We want the strain along [110] under uniaxial stress at which KNiF3 (cubic perovskite) has a transverse strain of -0.3 %, within 0.1 %. To find it, runs are made with PET-OMat-S in UPET. Runs are possible at -2.4, -1.2, +1.2 and +2.4 % and at no other settings.

The first run, at +2.4 %, gives -0.7 %. The current value is too low. It is known that a crystal that is stretched in one direction usually shrinks across it, so the appropriate next step is +1.2 %, for which the value is -0.3 %. That is close enough to the target to count, and the search ends here.